Candidates: 10 crystals that contain beryllium. Wanted: a minimum direct gap of 0.544 eV, allowing 0.100 eV. Each is calculated in turn with HSE06 in the unnamed plane-wave code. These calculations use geometries relaxed earlier with r2SCAN.

The table gives the mean atomic mass of every candidate, already known before the search.

```
candidate,structure,mean atomic mass (u)
ZnBeGe2N4,I-4,34.46
BeAg2SnS4,I-4,58.96
Be4Se3O,P-43m,36.12
Be3CdO4,I-42m,25.43
BeAg2SnSe4,I-4,82.42
Be4Te3O,P-43m,54.36
BeSn2Pb3Te6,C2/m,136.14
Na2BeSnS4,I-4,37.74
BeHg2S3,Imm2,84.40
Be2AlCuS4,I-42m,29.60
```

Past results for crystals that contain beryllium: where the mean atomic mass is higher, the minimum direct gap is mostly smaller. Choosing candidates on that basis. Started with Na2BeSnS4. Its minimum direct gap comes out at 3.446 eV. Going to a higher mean atomic mass because the value is too high: BeHg2S3, mean atomic mass 84.40 u, result 1.488 eV. Too high, so next a crystal with a higher mean atomic mass: BeSn2Pb3Te6 (mean atomic mass 136.14 u), which gives 0.555 eV. This crystal meets the target of 0.544 eV. Search ended after three runs.